Calculations with DD-RSH-CAM in VASP 6.6.1 are used to identify which of 12 crystals of two elements has a band gap of 6.730 eV, to within 0.200 eV. They are done one candidate at a time. The crystal structures had been relaxed with r2SCAN+rVV10 before these calculations.

The mean atomic mass is already known for each candidate and is listed below.

<table>
<tr><th>candidate</th><th>mean atomic mass (u)</th></tr>
<tr><td>GeS (Pnma)</td><td>52.34</td></tr>
<tr><td>SnSe (Pnma)</td><td>98.84</td></tr>
<tr><td>BN (P6_3/mmc)</td><td>12.41</td></tr>
<tr><td>CS2 (rutile)</td><td>25.38</td></tr>
<tr><td>BN (zinc blende)</td><td>12.41</td></tr>
<tr><td>SnS2 (CdI2 type)</td><td>60.94</td></tr>
<tr><td>BN (R3m)</td><td>12.41</td></tr>
<tr><td>SnO (Pbcm)</td><td>67.35</td></tr>
<tr><td>BN (wurtzite)</td><td>12.41</td></tr>
<tr><td>Se2C (rutile)</td><td>56.65</td></tr>
<tr><td>WSe2 (P6_3/mmc)</td><td>113.93</td></tr>
<tr><td>SnO (Pmn2_1)</td><td>67.35</td></tr>
</table>

Since earlier results for crystals of two elements show that a higher mean atomic mass mostly comes with a smaller band gap, the candidates are chosen with this in mind. For CS2, taken first, the result is 5.166 eV. Since the value lies below the target, BN (P6_3/mmc) follows, with its lower mean atomic mass of 12.41 u. It yields 6.797 eV. Since this is within the tolerance, this crystal is the one that was looked for.